Target: an elastic constant C12 of 52.53 GPa for YB2 (P6/mmm), within 0.90 GPa. The setting to vary is the pressure. All runs use PBEsol in VASP. Settings are fixed in advance. They are 0, 4, 8 and 12 GPa, and runs are possible at these only.

The first run is at 0 GPa. It gives 46.71 GPa.

The first run used the setting at one end of the range. Its value was too low. Only settings on one side remain. The next run uses 4 GPa. It gives 52.74 GPa.

With 52.74 GPa at 4 GPa, the target of 52.53 GPa is reached. That took two runs.

By interpolation, the setting for exactly 52.53 GPa is about 3.86 GPa.